### Search among crystals that contain lanthanum for a crystal with a prescribed Young's modulus

The aim was to identify, among 13 crystals that contain lanthanum, a crystal whose Young's modulus is 70 GPa to within 7 GPa, with each candidate calculated in turn by PBE in the unnamed code. The following table collects the volumes per atom of the candidates, which are known from earlier calculations.

| candidate | volume per atom (Å³) |
|---|---|
| LaZr2CuO6 (P4/mmm) | 13.976 |
| KLaZr2O6 (P4/mmm) | 14.345 |
| LaYAl2O6 (Imm2) | 10.817 |
| LiLaZrTiO6 (P2/m) | 12.657 |
| Cs2LaYZn2Te6 (C2/m) | 39.040 |
| La4MgZn3 (Im-3m) | 27.666 |
| KLaSn2O6 (Pmm2) | 13.854 |
| La4Te3N2 (Pnnm) | 30.313 |
| La2ZrHfO7 (Imma) | 14.493 |
| LaMg (CsCl type) | 31.209 |
| LaGaIn2O6 (R3) | 13.118 |
| LaSiGe (I-4m2) | 23.098 |
| NaLaTi2O6 (P4/mmm) | 11.906 |

Since earlier results for crystals that contain lanthanum show that a larger volume per atom mostly goes with a lower Young's modulus, the candidates are chosen with this in mind. The first candidate is Cs2LaYZn2Te6, with a calculated Young's modulus of 20 GPa. The value lies below the target, and the next candidate, LaMg, has a smaller volume per atom of 31.209 Å³. It yields 52 GPa. On a linear estimate, the target should be met at a volume per atom near 26.804 Å³. La4MgZn3, with a volume per atom of 27.666 Å³, is the nearest of the remaining crystals and gives 59 GPa. A linear estimate from the last two results places the target near a volume per atom of 22.098 Å³. The closest remaining candidate is LaSiGe, with 23.098 Å³. It gives 67 GPa. With this result, the search has found the crystal it was looking for, after four runs.